**The Debye temperature of crystals of space group Fmm2 that contain silicon: a search for a wanted value**

We now ask which of 10 crystals of space group Fmm2 that contain silicon has a Debye temperature of 367.51 K, within 10.00 K. The Debye temperature is calculated with PET-OMat-S in UPET, one candidate at a time. Earlier calculations provide the volume per atom of every candidate, which we collect here.

| candidate | volume per atom (Å³) |
|---|---|
| Si3Ge4SnC8 | 11.98 |
| Si2Ge3Sn3 | 27.35 |
| W3Si4Ge2 | 14.23 |
| W3Si5Ge | 13.95 |
| SiGe4Sn3C8 | 13.44 |
| Ti2V2SiGe3 | 15.10 |
| TiTa3Si2 | 16.01 |
| ZrTa3Si2 | 16.90 |
| Ta3NbSi2 | 16.29 |
| Mo10Si3Ge3 | 14.86 |

The choice is guided by what earlier results show for crystals of space group Fmm2 that contain silicon. Within this group, a larger volume per atom mostly comes with a lower Debye temperature.

The calculation for Si3Ge4SnC8 comes first and gives 760.92 K. That lies above the target, so we look for a larger volume per atom. The choice is Si2Ge3Sn3, whose volume per atom is 27.35 Å³, and the result is 291.62 K. We are below the target, and a crystal with a smaller volume per atom comes next: ZrTa3Si2, at 16.90 Å³. Its result is 394.84 K. At this point the search has found no crystal that fits. The wanted volume per atom should lie between 16.90 Å³ and 27.35 Å³, as the results and the guiding rule indicate, and no candidate left to try lies in that range. Across three runs, the closest value was 394.84 K, for ZrTa3Si2.